**Going through crystals that contain caesium for one with the wanted band gap**

Goal: find which of 12 crystals that contain caesium has a band gap of 6.985 eV, within 0.300 eV. We calculate the band gap one candidate at a time with AM05 in Quantum ESPRESSO. Structures come from an earlier relaxation with PBEsol.

Known mean atomic mass values for the candidates:

\begin{tabular}{lrr}
\hline
candidate & structure & mean atomic mass (u) \\
\hline
Cs2GaCuCl6 & Fm-3m & 61.2 \\
CsRbSnI6 & P4/nmm & 122.1 \\
CsSi & Cmcm & 80.5 \\
CsZn4Bi2As & P4/mmm & 110.9 \\
CsRbZrF6 & P3m1 & 47.1 \\
Cs2CdPbCl6 & Fm-3m & 79.8 \\
CsRbZrF6 & P-3m1 & 47.1 \\
Cs2CdPbBr6 & Fm-3m & 106.5 \\
Cs2GaTlCl6 & Fm-3m & 75.3 \\
CsLaMoO5 & P4/nmm & 56.0 \\
Cs3Bi2Br9 & P-3m1 & 109.7 \\
Cs2LiGaCl6 & Fm-3m & 55.5 \\
\hline
\end{tabular}

Earlier results for crystals that contain caesium show that those with a higher mean atomic mass mostly have a smaller band gap, which helps pick the next candidate.

Starting with Cs2LiGaCl6: 2.552 eV.

Too low, so we chose CsRbZrF6 (P3m1), with a lower mean atomic mass of 47.1 u. It gives 7.110 eV.

That settles it: this is the crystal we were looking for.